The aim is to find, among 9 crystals that contain oxygen, a crystal with a minimum direct gap of 4.21 eV, accepted within 0.20 eV. Each candidate is calculated separately with LDA, using FLEUR MaX-R8.1. The calculations start from structures that were relaxed earlier with HSE06. The candidates are listed below together with their mean atomic mass, which does not need to be calculated.

| candidate | mean atomic mass (u) |
|---|---|
| Cd2SnO4 (Pbam) | 58 |
| InAsO3 (R3m) | 48 |
| BeO (P4_2/mnm) | 13 |
| Zn2GeSnO6 (R3) | 42 |
| Ba2TaBiO6 (R-3) | 76 |
| WO3 (P6/mmm) | 58 |
| MgSiO3 (Cmcm) | 20 |
| TiZnO3 (I4/mcm) | 32 |
| Ba2TaAsO6 (Fm-3m) | 63 |

For crystals that contain oxygen, earlier results indicate that the minimum direct gap is mostly smaller where the mean atomic mass is higher. The search uses this to decide which candidate to try.

The first calculation is for WO3. Its minimum direct gap comes out as 1.36 eV.

Since the value is too low, a candidate with a lower mean atomic mass is chosen next. This is TiZnO3, whose mean atomic mass is 32 u, and its result is 1.53 eV.

Because the value is too low, the search turns to BeO, which has a lower mean atomic mass (13 u). The calculation gives 7.24 eV.

By a straight line through the two latest results, the target lies near a mean atomic mass of 23 u. So next is MgSiO3, at 20 u: 5.13 eV.

The search over four runs did not find the crystal it was looking for. Based on the guiding rule and the values obtained, its mean atomic mass should lie between 20 u and 32 u. No untried candidate falls in this window. The value closest to the aim was 5.13 eV, for MgSiO3.